The biaxial strain in the (10-10) plane giving AlGaO3 (R32) a volume per atom of 9.005 Å³ (within 0.020 Å³) is sought. Each run uses PBE in the unnamed code. Runs are available only at -3.6, -2.4, -1.2 and 0 %.

The first calculation, at 0 %, gives 9.403 Å³. The result is too high, and stretching a crystal usually gives it more volume. That points to -2.4 %, which was run next and gives 9.123 Å³.

Estimate by straight line: -3.4 %. Next run at -3.6 %: 8.991 Å³. This is within the tolerance around the target of 9.005 Å³, so the search ends here after three runs.